The task: find one of 15 crystals of space group P6/mmm whose Fermi velocity is 4.7 ×10⁵ m/s, within 0.2 ×10⁵ m/s. We calculate candidates one by one with PBEsol in FLEUR. The geometries are those relaxed with PBE, not with the method used for the values. The mean atomic mass of every candidate is already known. The table lists it.

| candidate | mean atomic mass (u) |
|---|---|
| LaGa2 | 92.79 |
| NbB2 | 38.18 |
| TlBi2 | 207.45 |
| YB2 | 36.84 |
| AuBi2 | 204.98 |
| TiGe2 | 64.38 |
| CrB2 | 24.54 |
| VB2 | 24.19 |
| TaB2 | 67.52 |
| Li2La | 50.93 |
| MoB2 | 39.19 |
| TaC2 | 68.32 |
| TaAl2 | 78.30 |
| NaIn2 | 84.21 |
| AgBi2 | 175.28 |

Among crystals of space group P6/mmm, a higher mean atomic mass mostly goes with a higher Fermi velocity, as earlier results show. This guides our next pick.

We start with TaC2. The result is 7.7 ×10⁵ m/s. We need a lower value, so we move to a lower mean atomic mass. VB2 has 24.19 u and gives 4.9 ×10⁵ m/s. So this crystal is the one we want. The search ends.